At which pressure does the mean nearest-neighbour distance of TaW3S8 (Pmm2) reach 2.3902 Å, within 0.0010 Å? r2SCAN+D3(BJ) calculations in VASP answer this. Only 0, 2, 4 and 8 GPa are available as settings for the runs.

We start at 0 GPa and obtain 2.4129 Å. The current result is too high. Because pressure usually brings the atoms closer together, the step goes to 2 GPa. It gives 2.4064 Å. A straight line through the last two results points to roughly 7.0 GPa. We take 8 GPa, the nearest setting available, and get 2.3898 Å. That meets the target 2.3902 Å within the tolerance. Search complete after three runs.